Calculations with r2SCAN+D3(BJ) in VASP are used to find at which share of Sn replaced by V the volume per atom of SnSe2 (CdI2 type) comes to 20.988 Å³, within 0.300 Å³. Runs could be performed at 0, 25, 50, 75 and 100 % and at no other settings.

At 0 %, the first run yields 26.274 Å³. With the first run placed at the extreme end of the range and its result too high, the search could only move in one direction. 25 % was therefore tried next, giving 24.569 Å³. Drawing a straight line through the last two results puts the target near 78 %, so the next run is at 75 %, the closest setting available. It gives 21.867 Å³. A straight line through the last two runs reaches the target at about 91 %. The nearest available setting is 100 %, which gives 20.309 Å³. In the end, none of the available settings is suitable. The target of 20.988 Å³ sits between the results of 75 % and 100 %, neither of which is close enough. The best available is 100 %, at 20.309 Å³, while linear interpolation points to about 89 %.